The in-plane stress of WMoTe2S2 (P-6m2) should come to 1.418 GPa (tolerance 0.300 GPa). The biaxial strain in the (0001) plane is varied, and each setting is calculated with r2SCAN+rVV10 in the unnamed plane-wave code. Runs can be done only at -1.6, -0.8, +0.8 and +1.6 %.

The first setting tried is -1.6 %, which gives -3.639 GPa. Current value too low. As more stretching needs more tensile stress, +0.8 % is the setting to try now. It gives 1.554 GPa. Target reached, and the search ends after two runs. An interpolated estimate for exactly 1.418 GPa is about +0.737 %.